The objective was a transverse strain of -0.434 % (tolerance 0.100 %) for CuAg (P4/mmm), adjusted through the strain along [001] under uniaxial stress. Runs were done in LAMMPS with EAM. The calculations could be set up at -3, -1.5, +1.5 and +3 % and at no other settings.

A first calculation at +3 % returned -0.865 %.

The last result was too low. The next setting, +1.5 %, was chosen on the side indicated by the fact that a crystal that is stretched in one direction usually shrinks across it. It gave -0.453 %.

The result met the target of -0.434 % within the tolerance, so no further runs were made.